Target film height for TiSnS4 (single layer): search over biaxial strain in its plane

At which biaxial strain in its plane does the film height of TiSnS4 (single layer) come to 2.866 Å, within 0.007 Å? Calculations with PBE in Quantum ESPRESSO are used to answer this. Runs can be performed at 0, +1.2, +2.4 and +4.8 %, and at no other setting.

A first calculation at 0 % gives 2.899 Å.

The first run used the extreme setting at one end of the available range, and its value was already too high. Only settings on one side of it could therefore bring the value down, and the next run used +1.2 %, which gave 2.863 Å.

The result agrees with the target of 2.866 Å within the tolerance, so no further runs were made.